At which biaxial strain in the (0001) plane does the mean nearest-neighbour distance of Na3Sb (P6_3/mmc) come to 3.100 Å, within 0.002 Å? I settle this with PBEsol calculations in VASP. The protocol allows runs at -2, -1, 0, +1 and +2 % and at no other settings.

Run 1 is at +2 %. It gives 3.122 Å. The last run left the value too high. Given that stretching a crystal usually moves its atoms apart, the next setting should be 0 %. With it I get 3.100 Å. With this the target is met, and I close the search after two runs.